**Finding the pressure that gives MgSn3O4 (P4mm) a chosen mean nearest-neighbour distance**

Here the mean nearest-neighbour distance of MgSn3O4 (P4mm) should come out at 2.139 Å, within 0.001 Å. The unknown is the pressure. We search for it with MACE-MPA-0+D3(BJ) runs in MACE. Calculations can be run at 0, 2, 4, 6 and 8 GPa, and at no other setting.

The first run is at 0 GPa. It gives 2.141 Å. So far the value is too high. Since pressure usually brings the atoms closer together, the search moves to 2 GPa. The result is 2.139 Å. The target is met, so the search finishes.